The task is to find, among 12 crystals that contain zinc, a crystal whose band gap is 0.36 eV to within 0.08 eV. Each candidate is calculated in turn with PBE+D3(BJ), using GPAW 26.7.0. The structures entering these calculations come from an earlier relaxation with PBE.

The following table shows the known mean atomic mass of all candidates.

<table>
<tr><th>candidate</th><th>structure</th><th>mean atomic mass (u)</th></tr>
<tr><td>ZnPb4Se4S4</td><td>R3m</td><td>103</td></tr>
<tr><td>MgZn2CdO4</td><td>Cm</td><td>41</td></tr>
<tr><td>Zn3CdSe2S2</td><td>Fmm2</td><td>66</td></tr>
<tr><td>Zn7HgS8</td><td>Pm</td><td>57</td></tr>
<tr><td>Zn2CdHgTe4</td><td>P-42m</td><td>119</td></tr>
<tr><td>MgZnGe2O6</td><td>C2/c</td><td>33</td></tr>
<tr><td>MgZn6CdO8</td><td>Imm2</td><td>41</td></tr>
<tr><td>Mg2Zn2TeSe3</td><td>P3m1</td><td>68</td></tr>
<tr><td>ZnAl4CdO8</td><td>F-43m</td><td>30</td></tr>
<tr><td>ZnSnO3</td><td>R-3</td><td>46</td></tr>
<tr><td>LiZnP</td><td>half-Heusler</td><td>34</td></tr>
<tr><td>ZnGa2Cd2GeO8</td><td>Cm</td><td>45</td></tr>
</table>

We can guide the search with a trend seen in earlier results for crystals that contain zinc: where the mean atomic mass is higher, the band gap is mostly smaller.

Our first choice is ZnAl4CdO8. Its band gap is 3.10 eV. The result lies above the target. Following the rule of thumb, we pick a crystal whose mean atomic mass is higher, namely Zn2CdHgTe4 (119 u), and obtain 0.35 eV. That makes this crystal the one sought, and no further candidates need to be checked.